Which of the crystals that contain aluminium has the wanted shear modulus

The candidates are 12 crystals that contain aluminium. The goal is a shear modulus of 14.7 GPa, within 3.0 GPa. We calculate the shear modulus of one candidate after another, with SevenNet-l3i5 in SevenNet 0.13.0.

Earlier calculations provide the volume per atom. The table shows it for each candidate.

```
candidate,structure,volume per atom (Å³)
LiAlFe4Se8,F-43m,19.4
Rb6AlTlO6,Cm,22.2
Ti3V3Al2C4,P-3m1,12.0
GdAlGa2O6,Cm,12.3
ScZr3HfAlN2,P3m1,17.0
MnAlCoCu,P4mm,12.2
Sc4AlGaN6,Cm,12.7
Ga3AlN4,C2/m,9.4
AlBP2,R3m,15.6
YAl3O6,C2/m,11.7
MgAlSi,P4/nmm,18.2
AlGa2InSbAs3,Cm,26.5
```

We choose by volume per atom. For crystals that contain aluminium, a larger volume per atom has mostly gone with a lower shear modulus. We begin with AlBP2 and get 49.8 GPa. This is too high, so we need a larger volume per atom. Rb6AlTlO6 has 22.2 Å³. Its result is 9.3 GPa. The last two results give a straight line. The target lies at a volume per atom of about 21.3 Å³. Of the candidates left, LiAlFe4Se8 is closest (19.4 Å³). It gives 15.2 GPa. So this is the crystal we wanted. It meets 14.7 GPa.